## Candidates among crystals of space group P-4m2 that contain selenium with a prescribed density

Calculations with PBE in the unnamed code, performed for one candidate at a time, were used to find which of 10 crystals of space group P-4m2 that contain selenium has a density of 4.092 g/cm³, within 0.080 g/cm³. Already known for all candidates, the mean atomic mass is shown below.

| candidate | mean atomic mass (u) |
|---|---|
| Nb2SnSe | 96 |
| ZnCdSe4S2 | 70 |
| MgCd3Se4 | 85 |
| MgHgSe2 | 96 |
| Be4Se3 | 39 |
| Mn2RuSe4 | 75 |
| Be3Se4 | 49 |
| Be2Se | 32 |
| Be4Se | 23 |
| CdHg3Se4 | 129 |

Earlier results for crystals of space group P-4m2 that contain selenium show that those with a higher mean atomic mass mostly have a higher density, and this trend guided the choice of candidates.

1. With Be2Se as the first candidate, the density is 3.562 g/cm³.
2. Being too low, the value calls for a higher mean atomic mass. For Be3Se4, with 49 u, the result is 4.073 g/cm³.

No other candidates were needed, because this crystal meets the target of 4.092 g/cm³ within the tolerance.